Question: which of 11 crystals that contain nitrogen has a band gap of 2.250 eV, within 0.200 eV? The band gap is calculated with vdW-DF-cx in SIESTA, one candidate at a time. The structures were relaxed beforehand with PBEsol, a different method.

Below, the mean atomic mass of each candidate, known in advance.

\begin{tabular}{lr}
\hline
candidate & mean atomic mass (u) \\
\hline
Si3N4 (Fd-3m) & 20.0 \\
Si3N4 (P31c) & 20.0 \\
Mg2SiSnN4 (I-4) & 31.4 \\
Hf3N4 (I-43d) & 84.5 \\
Si3N4 (I-43d) & 20.0 \\
GaBSbN (P3m1) & 54.1 \\
YSc3Al3N7 (R3m) & 28.8 \\
Ni3Sn2IN (R3m) & 79.2 \\
ZrSi5N8 (I-4) & 24.6 \\
ZnSiN2 (Pna2\_1) & 30.4 \\
HfWN2 (P-6m2) & 97.6 \\
\hline
\end{tabular}

Since a higher mean atomic mass has mostly meant a smaller band gap for crystals that contain nitrogen in earlier results, the next candidate is picked by its mean atomic mass.

The search starts with Si3N4 (I-43d), which gives 3.983 eV.

The result is too high. Next comes GaBSbN, whose mean atomic mass is higher (54.1 u). It gives 0.000 eV.

A straight line through the two latest results reaches the target at a mean atomic mass of about 34.8 u. Next is Mg2SiSnN4, the closest left at 31.4 u, giving 2.268 eV.

With this result the search has found its crystal, after three runs.